PBEsol calculations in the unnamed code are used to find at which biaxial strain in the (001) plane the mean nearest-neighbour distance of WO3 (P4/ncc) equals 1.8379 Å, within 0.0010 Å. Calculations can be carried out only at the following settings: 0, +1.2, +2.4 and +3.6 %.

A first run at 0 % yields 1.8258 Å. So far the result is too low, and stretching a crystal usually moves its atoms apart. This points to +2.4 % as the next setting, which yields 1.8382 Å. This is within the tolerance of the target, and the search ends. By interpolation, the setting for exactly 1.8379 Å is about +2.34 %.